Calculations with optB88-vdW in SIESTA serve to locate the pressure at which TaCrS4 (P-6m2) reaches a lattice parameter a of 3.213 Å, within 0.001 Å. Runs are possible at 0, 0.5, 1 and 2 GPa only, so the answer has to be one of these settings.

With the setting at 0.5 GPa, the first result is 3.218 Å.

The value so far is too high. Since pressure usually shortens the lattice parameters, the next setting is 2 GPa, which gives 3.203 Å.

The last two runs, joined by a straight line, point to about 1.00 GPa. The run is made at 1 GPa, the nearest available setting, with a result of 3.213 Å.

That result lies close enough to 3.213 Å, so no further run is needed.